Tuning the uniaxial stress of CsPbBr3 (cubic perovskite) by strain along [110] under uniaxial stress

The question is at which strain along [110] under uniaxial stress the uniaxial stress of CsPbBr3 (cubic perovskite) reaches -0.068 GPa, within 0.010 GPa. I answer it with CHGNet 0.3.0 calculations in the chgnet package. Runs are available only at -2.4, -1.2, +1.2 and +2.4 %.

My first setting was +1.2 %, which gives 0.064 GPa. Status: the value is too high. From physics, more stretching needs more tensile stress. I therefore ran -2.4 % next, which returned -0.108 GPa. From the last two runs, a linear estimate points to about -1.6 %, so I chose -1.2 % as the nearest available setting. It gives -0.067 GPa. That meets the target within tolerance. I ended the search after three runs.